The question here is which thickness of a film with (010) faces gives InS (Pnnm) a mean nearest-neighbour distance of 2.579 Å, to within 0.004 Å. Calculations with PBE, run in VASP, are used to answer it. We can perform runs at 5.3, 10.7, 16 and 21.4 Å, but at no other settings.

Starting at 21.4 Å, the result is 2.563 Å.

At the outer end of the range, the first run fell short of the target. This leaves one direction open, and the protocol continues with 10.7 Å. The value obtained there is 2.579 Å.

The deviation from the target is now within the tolerance. The search therefore ends after two runs.